A hunt through crystals of three elements for a given density

Candidate by candidate, MS1 calculations in VASP test 9 crystals of three elements for a density within 0.070 g/cm³ of 5.460 g/cm³. Below, each candidate appears with its known mean atomic mass.

\begin{tabular}{lrr}
\hline
candidate & structure & mean atomic mass (u) \\
\hline
BeCd3S4 & I-42m & 59.3 \\
LaCuO2 & R-3m & 58.6 \\
SrAg2S2 & P-3m1 & 73.5 \\
GeSnAs2 & I-42d & 85.3 \\
PdCN2 & P6\_3/mmc & 36.6 \\
SrAg2Se2 & P-3m1 & 92.3 \\
Ca3SnO & Pm-3m & 51.0 \\
SrAg2Te2 & P-3m1 & 111.7 \\
TiZnN2 & I-42d & 35.3 \\
\hline
\end{tabular}

Earlier data on crystals of three elements suggest that the mean atomic mass and the density rise together: a higher mean atomic mass mostly comes with a higher density. The choice of candidates follows this. The search starts with Ca3SnO. Its density is 3.685 g/cm³. The result falls short. The next candidate, SrAg2Te2, has a higher mean atomic mass of 111.7 u and yields 6.374 g/cm³. On a straight line, the target sits at a mean atomic mass around 91.1 u. We pick SrAg2Se2, whose mean atomic mass of 92.3 u comes closest, and obtain 6.145 g/cm³. Since the value lies above the target, we choose SrAg2S2 for its lower mean atomic mass, 73.5 u. Its result is 5.414 g/cm³. This crystal fits the target, and the search finishes after four runs.